### Matching a target density within crystals of space group P3m1

Among 13 crystals of space group P3m1, you look for a density of 9.6 g/cm³, with a tolerance of 0.4 g/cm³. The calculations run one by one in VASP with PBEsol. You start from the known mean atomic masses of the candidates, listed below.

```
candidate     mean atomic mass (u)
GaIn2N3                         57
ZnCoTeO                         67
Si2Ge                           43
Ni5Cu3Sn4                       80
HfTaWC3                         97
TiTa2NbCo8                      81
Hf2TaC2N                        96
In2Ni2Au                       109
ZrHfTi2Nb2N6                    53
Ga3InSb2As2                     90
B6As3P2N                        30
Be3Cd3Se5S                      66
Al4B2As5N                       43
```

Among crystals of space group P3m1, those with a higher mean atomic mass mostly have a higher density in earlier results, and this guides our choice.

First you compute HfTaWC3 and get 14.5 g/cm³. That is too high, so the next candidate has a lower mean atomic mass: Be3Cd3Se5S, with 66 u. It gives 5.0 g/cm³. A linear estimate from the last two results points to a mean atomic mass near 81 u. The closest remaining candidate is TiTa2NbCo8 (81 u), which yields 11.2 g/cm³. A straight line through the last two results puts the target at a mean atomic mass of about 77 u. Of the candidates left, Ni5Cu3Sn4 comes nearest with 80 u, and it gives 9.5 g/cm³. That matches the target of 9.6 g/cm³, and the search ends after four runs.